At which biaxial strain in the (001) plane does the strain normal to the plane of TaNbO5 (Pm) reach -0.931 %, within 0.100 %? We answer this with PBEsol calculations in the unnamed plane-wave code. Runs can be performed at -1.6, -0.8, +0.8 and +1.6 %, but not at any intermediate setting.

We start at +0.8 %, which gives -0.525 %. The result so far is too high. Since a crystal that is stretched in a plane usually gets thinner across it, we move to +1.6 %, which gives -0.996 %.

This is within the tolerance, so the search ends here after two runs. An interpolation between runs places exactly -0.931 % near +1.490 %.